Pressure as a control on the lattice parameter a of WO3 (P6/mmm)

We ask at which pressure the lattice parameter a of WO3 (P6/mmm) reaches 7.3669 Å, within 0.0040 Å, and answer with PBEsol calculations in the unnamed plane-wave code. Runs are available at 0, 1.5, 3 and 6 GPa and at no other setting.

The first run, at 0 GPa, gives 7.3894 Å. With the value too high, the study turns to the side that the physics favours, because pressure usually shortens the lattice parameters. It runs 1.5 GPa and obtains 7.3677 Å. The value is close enough to the target, so the search concludes after two runs.